The task is to identify which of 10 crystals of four elements reaches a longitudinal speed of sound of 6.953 km/s within 0.090 km/s. Calculations with PET-OMat-S in UPET 0.3.1 treat one candidate at a time. The following table gives the known mean atomic mass of every candidate.

```json
[
  {"candidate": "Y2ScInN4", "structure": "C2/m", "mean atomic mass (u)": 49.2},
  {"candidate": "Ti3WSi2Ge2", "structure": "Pm", "mean atomic mass (u)": 66.1},
  {"candidate": "Al2NiCu4Ag", "structure": "R3m", "mean atomic mass (u)": 59.3},
  {"candidate": "Cu2AgAuSn2", "structure": "I4mm", "mean atomic mass (u)": 111.6},
  {"candidate": "V2NiPdSi2", "structure": "R3m", "mean atomic mass (u)": 53.9},
  {"candidate": "Hf2CoCuGe2", "structure": "R3m", "mean atomic mass (u)": 104.1},
  {"candidate": "Al4CoNiPt2", "structure": "P4/mmm", "mean atomic mass (u)": 77.0},
  {"candidate": "Sr2CrFeSe6", "structure": "Fm-3m", "mean atomic mass (u)": 75.7},
  {"candidate": "BaLi2SnSe4", "structure": "I-42m", "mean atomic mass (u)": 73.2},
  {"candidate": "ZnInAsTe", "structure": "R3m", "mean atomic mass (u)": 95.7}
]
```

Among crystals of four elements, a higher mean atomic mass mostly goes with a smaller value of longitudinal speed of sound, according to earlier results. The search makes use of this. For Cu2AgAuSn2, the first candidate, the calculation gives 3.399 km/s. This result is too low, so the next candidate has a lower mean atomic mass: Y2ScInN4, with 49.2 u. It gives 6.953 km/s. This crystal matches the target 6.953 km/s, so the search stops here after two runs.